Using VASP 6.6.1 at the r2SCAN level, we search for the strain along [0001] under uniaxial stress that brings the volume per atom of Nb2Mo2CN3 (P3m1) to 10.694 Å³ within 0.010 Å³. Runs are available at -2.4, -1.2, 0, +1.2 and +2.4 % and at no intermediate values.

Starting from 0 %, the result is 10.629 Å³. The value so far is too low. Since stretching a crystal usually gives it more volume, the next run uses +2.4 % and gives 10.757 Å³. The linear estimate from the last two runs is about +1.2 %. At +1.2 %, nearest to it, the result is 10.689 Å³. The result agrees with the target of 10.694 Å³ within the tolerance, and the search is complete.

All runs described above are listed below in the order in which they were performed.

```
strain (%)  volume per atom (Å³)
0                         10.629
2.4                       10.757
1.2                       10.689
```